**Reaching a chosen density in RuGe (P2_13) by adjusting pressure**

For RuGe (P2_13), we search for the pressure that yields a density of 10.16 g/cm³, allowing a deviation of 0.02 g/cm³. Each trial is a calculation with CHGNet 0.3.0 in the chgnet package. In answering it, we can draw only on calculations at 0, 1.5, 3 and 6 GPa, the settings at which runs are possible.

We begin at 6 GPa, where the calculation yields 10.35 g/cm³. The result up to this point is too high. It is known that pressure raises the density, so the setting has to be shifted accordingly, and with 3 GPa the calculation gives 10.17 g/cm³. This lies within the tolerance of the target, so the search ends here.